### Selecting one of the crystals that contain barium by effective hole mass

The aim was to find, among 10 crystals that contain barium, one whose effective hole mass is 0.569 mₑ to within 0.060 mₑ. I used PBE in CP2K and calculated one candidate at a time. For each candidate, the band gap is already known from earlier calculations. I collect these values in the following table.

<table>
<tr><th>candidate</th><th>structure</th><th>band gap (eV)</th></tr>
<tr><td>BaCaH4</td><td>Pmn2_1</td><td>2.565</td></tr>
<tr><td>BaZr2O5</td><td>C2/m</td><td>3.107</td></tr>
<tr><td>Ba2SrZr2Nb2O12</td><td>R-3m</td><td>2.035</td></tr>
<tr><td>Ba4Cu2Se3O3</td><td>Cm</td><td>0.338</td></tr>
<tr><td>BaSe</td><td>rock salt</td><td>1.950</td></tr>
<tr><td>Ba3CaH8</td><td>Pm-3m</td><td>0.511</td></tr>
<tr><td>BaSrZrHfO6</td><td>P2/m</td><td>3.300</td></tr>
<tr><td>Ba3V2CdO9</td><td>P-3m1</td><td>1.367</td></tr>
<tr><td>BaTiFe2O6</td><td>R3</td><td>0.933</td></tr>
<tr><td>Ba7SrZn4S12</td><td>Pm</td><td>2.180</td></tr>
</table>

For crystals that contain barium, earlier results indicate that a larger band gap mostly goes with a larger effective hole mass, and I chose the candidates with this in mind.

For the first candidate, BaTiFe2O6, the effective hole mass is 1.931 mₑ.

Too high, so I looked for a smaller band gap and took Ba4Cu2Se3O3 (0.338 eV). The result is 0.328 mₑ.

A straight line through the last two results puts the target at a band gap of about 0.427 eV. Of the remaining candidates, Ba3CaH8 comes closest (0.511 eV), and it gives 0.351 mₑ.

I made three runs in total and did not find the crystal I was looking for. By the rule behind the search and the values obtained, its band gap should lie between 0.511 eV and 0.933 eV. None of the candidates left untried falls in that window. The nearest value came from Ba3CaH8, with 0.351 mₑ.